**Looking for a target in-plane Young's modulus among single layers**

The question here is which of 9 single layers has an in-plane Young's modulus of 39.5 N/m, within 1.0 N/m. We calculate the in-plane Young's modulus for one candidate at a time with PBE+D3(BJ) in GPAW.

The table below lists the mean nearest-neighbour distance for each candidate, as found in earlier calculations.

```json
[
  {"candidate": "Ga2SeS", "mean nearest-neighbour distance (Å)": 2.4202},
  {"candidate": "Ga2TeSe", "mean nearest-neighbour distance (Å)": 2.5186},
  {"candidate": "Si", "mean nearest-neighbour distance (Å)": 2.2469},
  {"candidate": "MgCl2", "mean nearest-neighbour distance (Å)": 2.5051},
  {"candidate": "In2SeS", "mean nearest-neighbour distance (Å)": 2.5939},
  {"candidate": "Sb", "mean nearest-neighbour distance (Å)": 2.8357},
  {"candidate": "C", "mean nearest-neighbour distance (Å)": 1.4241},
  {"candidate": "Al2TeSe", "mean nearest-neighbour distance (Å)": 2.5507},
  {"candidate": "Al2SeS", "mean nearest-neighbour distance (Å)": 2.3864}
]
```

The choice is guided by a trend seen in earlier results for single layers: the ones with a larger mean nearest-neighbour distance mostly have a lower in-plane Young's modulus. Our first calculation is for C. The result is 348.4 N/m. Too high, so the next candidate should have a larger mean nearest-neighbour distance. We take In2SeS (2.5939 Å) and get 52.5 N/m. The result is above the target, so we move to a larger mean nearest-neighbour distance and try Sb, at 2.8357 Å. It gives 38.8 N/m. This crystal meets the target of 39.5 N/m within the tolerance, and the search ends.